## Search over strain along [010] under uniaxial stress for a target minimum direct gap of Al2InP3 (Pmm2)

This search looked for the strain along [010] under uniaxial stress that brought the minimum direct gap of Al2InP3 (Pmm2) to 1.545 eV, within 0.009 eV, using PBE+D3 calculations in GPAW. Relaxed structures were taken from prior r2SCAN calculations. The calculations could be set up only at the following settings: 0, +1, +2 and +3 %.

A first run was made at 0 %, giving 1.596 eV. Because the first run had already used an extreme setting and its value was too high, the search could only move in one direction. The next run used +2 %, which gave 1.491 eV. The straight line through the two latest points met the target at about +1.0 %. At +1 %, the nearest available setting, the result was 1.549 eV. Since this lay within the tolerance, the search was complete.